This search goes through 12 crystals of three elements looking for a density of 9.16 g/cm³, within 0.20 g/cm³. We run PET-MAD-S 1.6 in UPET 0.3.1 on one candidate at a time.

Each candidate's mean atomic mass is known in advance, and the list is below.

```
candidate         structure  mean atomic mass (u)
Cd3SeS2              I4/mmm                  80.1
Na2IN                 P-6m2                  46.7
Ge2Sb2S5                 Cm                  61.0
RbHgCl3    cubic perovskite                  78.5
Ta3VO10                Amm2                  53.8
Ni2AuSn                Cmcm                 108.3
BaPtPb                P2_13                 179.9
Sc6AsN5                P31m                  34.6
HgPbS2                 P3m1                 118.0
Sc5PN4                 I4/m                  31.2
CrPbO4               P2_1/c                  53.9
SrSnN2               P4/nmm                  58.6
```

Earlier results for crystals of three elements show that those with a higher mean atomic mass mostly have a higher density. We use this to guide the choice.

The first candidate is Sc6AsN5, and it gives 3.63 g/cm³.

The result is below the target, so the next pick has a higher mean atomic mass. That is HgPbS2, with 118.0 u, and it gives 6.37 g/cm³.

The value is too low, so we went for BaPtPb, which has a higher mean atomic mass of 179.9 u. It gives 9.21 g/cm³.

So this is the crystal we were looking for, and the search ends after three runs.